Here the question is at what strain along [110] under uniaxial stress the mean nearest-neighbour distance of Si (diamond) comes to 2.3599 Å within 0.0004 Å, and it is answered by PET-OMat-S calculations run in UPET. Only the settings -0.8, 0, +0.8 and +1.6 % were accessible in the calculations.

A value of 2.3670 Å is obtained in the first run, at 0 %. Because stretching a crystal usually moves its atoms apart, a result that is too high points to -0.8 % as the next setting. That run gives 2.3597 Å. With this value inside the tolerance, the search is complete. Between the runs, interpolation gives about -0.778 % as the setting for exactly 2.3599 Å.